Among 13 films that contain magnesium, we look for a surface energy of 2.4 J/m², within 0.1 J/m². Calculations with PET-OMat-S+D3(BJ) in UPET test the candidates one after another.

Each candidate has a known mean nearest-neighbour distance. These values come from earlier calculations and are listed below.

```
candidate          crystal structure    film  mean nearest-neighbour distance (Å)
MgSiN2(100)                   Pna2_1   8.0 Å                               1.7658
MgO(001)                   rock salt  10.5 Å                               2.1040
LiMgP(10-10)                   P-62m   5.7 Å                               2.4514
MgZnCd3Te5(11-20)                R3m   4.5 Å                               2.7129
Mg2CdO3(110)                  I4/mmm   6.7 Å                               2.1254
MgSb2O6(100)                P4_2/mnm   9.5 Å                               1.9797
MgCd2Se3(10-10)               P6_3mc  11.3 Å                               2.5784
MgCd4TeS4(100)                 I-4m2   6.4 Å                               2.5104
MgSe(11-20)                 wurtzite  10.6 Å                               2.5293
Mg3Se2S(10-10)                 P-3m1   6.6 Å                               2.4447
Mg2SiSnN4(100)                   I-4   7.1 Å                               1.8585
MgSnAs2(110)                   I-42d   6.5 Å                               2.5987
Mg4TeSe3(010)                     Cm  10.8 Å                               2.5597
```

We can use a trend here. Earlier results for films that contain magnesium show that the surface energy is mostly lower where the mean nearest-neighbour distance is larger. This points to the next candidate.

The search begins with MgSb2O6(100). It gives 1.5 J/m².

That is too low. So a crystal with a smaller mean nearest-neighbour distance comes next: MgSiN2(100), whose mean nearest-neighbour distance is 1.7658 Å. It gives 2.3 J/m².

That is close enough to 2.4 J/m². The search ends after two runs.